Among 9 films with (010) faces, the search is for a crystal with an electron affinity of 4.660 eV, allowing 0.100 eV. Each candidate's electron affinity is computed in turn with PBEsol in GPAW 26.7.0 with local orbitals. The atomic positions and cell shapes come from a prior relaxation at the r2SCAN level. The following table gives the band gap for every candidate, taken from earlier calculations.

| candidate | crystal structure | film | band gap (eV) |
|---|---|---|---|
| Ge6TeSe5(010) | Cm | 17.8 Å | 0.6 |
| In4AsP3(010) | Cm | 8.4 Å | 1.4 |
| PbTe(010) | NiAs type | 15.5 Å | 0.4 |
| Zn5Te4Se(010) | Cm | 6.4 Å | 1.7 |
| CaH2(010) | Pnma | 5.4 Å | 3.3 |
| ZnCd2Te2Se(010) | Imm2 | 4.4 Å | 1.6 |
| HfTiS4(010) | Cmmm | 8.4 Å | 0.3 |
| ScOF(010) | P2_1/c | 5.1 Å | 2.8 |
| Ge2BiSbTe5(010) | Cm | 12.1 Å | 0.7 |

Previous results for films with (010) faces reveal that the band gap and the electron affinity tend to move in opposite directions, those with a larger band gap mostly having a smaller electron affinity. This helps to narrow the search.

For Ge6TeSe5(010), the first crystal examined, the result is 4.150 eV. With the value below the target, HfTiS4(010) is chosen for its smaller band gap of 0.3 eV. Its result is 5.934 eV. Linear estimation gives a band gap of about 0.5 eV for the target. Among the candidates left, PbTe(010) lies nearest at 0.4 eV, and its result is 4.191 eV. The search ends without a candidate to propose. Its guiding rule and the values computed so far narrow the band gap of the desired crystal to the range from 0.3 eV to 0.4 eV, and no candidate left untried falls inside it. Of the crystals examined, PbTe(010) came closest, at 4.191 eV.